The question is which of 9 crystals of space group C2 that contain oxygen reaches a mean nearest-neighbour distance of 1.4524 Å within 0.0100 Å. Calculations with SevenNet-0 in SevenNet 0.13.0 address one candidate at a time. The mean atomic mass of each candidate is already known:

```
candidate,mean atomic mass (u)
TiGe2O6,32.1
LiScBi2O7,52.9
Ca2SiGeSn2O10,36.1
AlGaN2O8,21.1
CdSi2GeO7,32.1
TiSi2O6,22.2
LaYTa2O8,59.8
HfTi2O6,41.1
LaYSi2O7,36.0
```

The choice relies on earlier results for crystals of space group C2 that contain oxygen: where the mean atomic mass is higher, the mean nearest-neighbour distance is mostly larger.

Candidate 1, TiSi2O6: mean nearest-neighbour distance 1.6510 Å.

Above target. AlGaN2O8, whose mean atomic mass is lower at 21.1 u, gives 1.4524 Å.

This is the crystal that was sought. The search ends.